Sb2S3 (R-3m): finding the biaxial strain in the (0001) plane that gives a chosen maximum zone-centre phonon frequency without LO shift

This search looks for the biaxial strain in the (0001) plane that brings the maximum zone-centre phonon frequency without LO shift of Sb2S3 (R-3m) to 284 cm⁻¹, with a tolerance of 1 cm⁻¹, using PBE+D3(BJ) calculations run in VASP 6.6.1. Only the settings -0.75, 0, +0.75 and +1.5 % were available for the runs.

The first run, at +1.5 %, gives 278 cm⁻¹.

With the first run at the extreme setting and its value too low, there is no room to move outward. The search proceeds with +0.75 % and obtains 284 cm⁻¹.

The result is close enough to the target of 284 cm⁻¹, and the search stops after two runs.